Looking through crystals that contain oxygen for a given band gap

The question is which of 11 crystals that contain oxygen has a band gap of 1.6 eV, within 0.2 eV. I calculated the band gap for one candidate at a time, with r2SCAN+D4 in VASP 6.6.1. The structures were not relaxed with the method used here. That step was done with PBEsol. For all candidates, the mean atomic mass is known beforehand:

\begin{tabular}{lrr}
\hline
candidate & structure & mean atomic mass (u) \\
\hline
BAsO4 & I-4 & 24.95 \\
NaAgH2O2 & Pm & 27.48 \\
AlGaO3 & Cm & 28.94 \\
MgZnCdO3 & P3m1 & 41.68 \\
ZnCO3 & R-3c & 25.08 \\
ZnCd2CuO4 & Amm2 & 52.22 \\
La2CuO4 & I4/mmm & 57.91 \\
Mg2ZnCdO4 & P4mm & 36.30 \\
MgCdO2 & P4/mmm & 42.18 \\
LiCu3O2 & R-3m & 38.26 \\
RbAlO2 & Fd-3m & 36.11 \\
\hline
\end{tabular}

Earlier results tell us something about crystals that contain oxygen. When the mean atomic mass is higher, the band gap is mostly smaller. I relied on that.

MgCdO2 came first. Its band gap is 1.0 eV.

This falls short. LiCu3O2 has a lower mean atomic mass, 38.26 u, so I tried it next. It gives 1.5 eV.

So this is the crystal that meets 1.6 eV.